# Which of the crystals that contain gallium had the band gap we wanted

The search ran over 10 crystals that contain gallium, looking for a band gap of 4.9 eV within 0.2 eV. Candidates were calculated one after another with r2SCAN0 in VASP 6.6.1. The structures we used had already been relaxed with r2SCAN, a different method from the one used here. What we knew going in was the mean atomic mass of each candidate, shown below.

```
candidate   structure  mean atomic mass (u)
Ga3AsP2            Cc                  57.7
AlGa2As3         P3m1                  65.2
Ga4SbAs2P       P-42m                  72.7
Ga5InN6          P3m1                  45.6
ScAlGa2N4          Pm                  33.4
GaIn4Sb5          I-4                 113.8
AlGaInAs3        P3m1                  72.7
Ga6Sb2AsP3       P3m1                  69.1
AlGa2N3          Imm2                  34.7
RbGaS2           C2/c                  54.8
```

Among crystals that contain gallium, earlier results showed a higher mean atomic mass mostly going with a smaller band gap, and that guided which candidate we picked.

The first candidate was Ga5InN6, and its band gap came out as 2.8 eV. That was too low, so the next crystal had a lower mean atomic mass. It was ScAlGa2N4, with 33.4 u, and it gave 5.0 eV. So this crystal was the one, and the search ended.